Searching crystals that contain arsenic for a given maximum zone-centre phonon frequency without LO shift

Target: maximum zone-centre phonon frequency without LO shift equal to 358.23 cm⁻¹ within 20.00 cm⁻¹, among 14 crystals that contain arsenic. Method r2SCAN, code unnamed, one candidate per run.

Known volumes per atom from earlier calculations, per candidate:

| candidate | structure | volume per atom (Å³) |
|---|---|---|
| InAs | wurtzite | 28.5 |
| GaIn5As6 | P3m1 | 27.6 |
| Ga2AsP | Cm | 21.4 |
| In4AsP3 | R3m | 26.4 |
| GaIn3As4 | P3m1 | 27.1 |
| B4AsP3 | R3m | 12.2 |
| Ga4AsP3 | R3m | 20.9 |
| ZnSnAs2 | I-42d | 25.3 |
| In3AsP2 | I-4m2 | 26.6 |
| Al4AsP3 | R3m | 21.1 |
| In3Sb2As | I-4m2 | 32.9 |
| Al3AsN2 | I-4m2 | 13.7 |
| GaAs | rock salt | 18.9 |
| In3AsN2 | I-4m2 | 19.2 |

For crystals that contain arsenic, previous results show a trend: larger volume per atom, mostly lower maximum zone-centre phonon frequency without LO shift. The choice of candidates follows it.

First candidate: InAs, with a maximum zone-centre phonon frequency without LO shift of 211.95 cm⁻¹.

Below target, so the next candidate has a smaller volume per atom: In4AsP3 at 26.4 Å³. It gives 330.51 cm⁻¹.

Fitting a line through the last two results gives a volume per atom of roughly 25.9 Å³. Of the remaining crystals, ZnSnAs2 comes closest with 25.3 Å³, and gives 236.03 cm⁻¹.

ZnSnAs2 goes the wrong way relative to the trend. Volume per atom alone does not decide the outcome. Since the value is too low, a smaller volume per atom is needed. Ga2AsP, with 21.4 Å³, gives 368.61 cm⁻¹.

That is close enough to 358.23 cm⁻¹ to be within the tolerance, so this crystal is the one sought.